I wanted the biaxial strain in the (001) plane at which ScAlInN3 (Cm) has a mean nearest-neighbour distance of 2.0502 Å, to within 0.0030 Å. To find it, I ran PBEsol in VASP 6.6.1. The only settings available for runs are -3.6, -2.4, -1.2 and 0 %.

I began with 0 % and got 2.1032 Å.

The result so far is too high. Since stretching a crystal usually moves its atoms apart, I moved to −1.2 %, which gives 2.0954 Å.

I kept going the same way, to −3.6 %, and got 2.0523 Å.

The target of 2.0502 Å is met within the tolerance, and the search stops.

Below is the full list of runs, in the same order as I carried them out.

```
strain (%)  mean nearest-neighbour distance (Å)
0                                        2.1032
−1.2                                     2.0954
−3.6                                     2.0523
```